Among 14 crystals of three elements, we want one with an effective hole mass of 1.48 mₑ, accepting a deviation of up to 0.07 mₑ. The candidates are run one by one with optB86b-vdW in VASP 6.6.1. The crystal structures were relaxed beforehand with PBEsol, a different method from the one used for these values. We start from the minimum direct gap of each candidate, which earlier calculations provide:

```
candidate  structure  minimum direct gap (eV)
AlInO3          R-3c                    2.256
Al2BP3         I-4m2                    1.016
Ce2HfO6        P-3m1                    1.718
LuNbO4         P-4m2                    1.956
Ge2N2O            Cc                    2.682
CsGeI3           R3m                    0.804
LiNbO2      P6_3/mmc                    1.660
ScNbO4         P-4m2                    2.134
Mg5Cd2O7        C2/m                    2.528
Si3SnO8          R3m                    3.169
InAlN2           R3m                    0.887
VGaC2            R3m                    1.371
Zn2GeO3         P3m1                    0.860
Tl3Br2Cl       P-6m2                    1.819
```

A useful guide comes from earlier results for crystals of three elements: where the minimum direct gap is larger, the effective hole mass is mostly larger as well.

The first candidate is Ge2N2O, and its effective hole mass comes out as 1.88 mₑ.

The result is above the target, which points to a crystal with a smaller minimum direct gap. Next is AlInO3 (2.256 eV), giving 1.78 mₑ.

The last two results define a straight line that reaches the target at a minimum direct gap of about 0.978 eV. Among those left, Al2BP3 is closest (1.016 eV), and its result is 0.34 mₑ.

Drawing a straight line through the last two results, we expect the target at a minimum direct gap of roughly 1.998 eV. LuNbO4, with 1.956 eV, is the nearest remaining candidate and gives 1.48 mₑ.

This crystal is the one we were looking for, so the search stops here.